### How biaxial strain in the (001) plane controls the maximum zone-centre phonon frequency without LO shift of TiSiO4 (Cmmm)

For TiSiO4 (Cmmm), the maximum zone-centre phonon frequency without LO shift depends on biaxial strain in the (001) plane. Which value gives 832.36 cm⁻¹, within 3.00 cm⁻¹? PBEsol calculations in VASP decide. Each run must use one of the listed settings. These are -1.5, -0.75, 0, +0.75 and +1.5 %.

The search begins at 0 %, with a result of 848.70 cm⁻¹. Too high, then. With one run, the direction is not yet clear. We try +1.5 % next and get 820.23 cm⁻¹. A straight line through the last two runs reaches the target near +0.86 %. The closest available setting is +0.75 %. It gives 834.17 cm⁻¹. The result matches 832.36 cm⁻¹ within the tolerance. We stop here.

The table below lists every run described above, in the order in which it was made.

| strain (%) | max. phonon at Γ, no LO shift (cm⁻¹) |
|---|---|
| 0 | 848.70 |
| 1.5 | 820.23 |
| 0.75 | 834.17 |